Take GaAlN2 (Cm). Which biaxial strain in the (010) plane gives it an in-plane stress of −2.974 GPa, to within 0.500 GPa? We'll find out by running CHGNet 0.3.0 in the chgnet package. The choices are -2, -1, +1 and +2 %. Those are the only settings we can run.

We start at +1 %. That gives 2.935 GPa. Our value is too high. Because more stretching needs more tensile stress, the next step is −2 %. It gives −5.246 GPa.

Draw a straight line through the last two runs. It hits the target at about −1.2 %. The nearest setting we can use is −1 %. There we get −2.758 GPa. This one is within the tolerance. So we are finished. It took three runs.